Runs with PBEsol in VASP are used to find a crystal with a formation energy of -0.89 eV/atom, within 0.09 eV/atom. There are 12 crystals of space group Cmmm to choose from, and they are calculated one at a time.

Earlier calculations give the mean nearest-neighbour distance for every candidate. They are listed below.

| candidate | mean nearest-neighbour distance (Å) |
|---|---|
| ZrNi7Si8 | 2.41 |
| Al3FeNi4 | 2.45 |
| Ba3HfSn2O9 | 2.24 |
| CuAu3 | 2.78 |
| MnCrO4 | 1.88 |
| Mn3Co2NiGe6 | 2.43 |
| Ti2Mo2CN | 2.06 |
| ScGa2InN4 | 2.20 |
| TiMo3 | 2.69 |
| NbW3O8 | 1.99 |
| VCo3Si8 | 2.31 |
| AgBi3 | 3.31 |

Among crystals of space group Cmmm, a larger mean nearest-neighbour distance mostly goes with a higher formation energy. The search uses this to pick candidates.

A first calculation for NbW3O8 yields a formation energy of -2.16 eV/atom.

Too low a value calls for a larger mean nearest-neighbour distance. The next candidate is Mn3Co2NiGe6, at 2.43 Å. The result is -0.24 eV/atom.

The last two results define a straight line. It reaches the target at a mean nearest-neighbour distance of about 2.28 Å. VCo3Si8 is nearest among those left, at 2.31 Å, and it gives -0.39 eV/atom.

The result is too high. So the search turns to a smaller mean nearest-neighbour distance. The choice is Ti2Mo2CN, at 2.06 Å. Its result is -0.77 eV/atom.

This search found no crystal that meets the target of -0.89 eV/atom. After four runs, the expected mean nearest-neighbour distance lies between 1.99 Å and 2.06 Å. None of the candidates not yet tried has a value there. The closest result came from Ti2Mo2CN, at -0.77 eV/atom.